Goal: the pressure at which the change in volume per atom of GeO2 (rutile) reaches -4.353 %, within 0.200 %. Calculations use LDA in Quantum ESPRESSO. The choice is limited to 4, 8, 12 and 16 GPa. Runs at other settings are not possible.

First setting 16 GPa. The value comes out as -5.436 %. Run one was at an extreme setting. The value was below the target. Only one direction is left to search. 8 GPa was tried next. Result: -2.949 %.

The last two points on a straight line give about 12.5 GPa for the target. The run goes to 12 GPa, the nearest option, and gives -4.240 %. This is within the tolerance. The search ends here.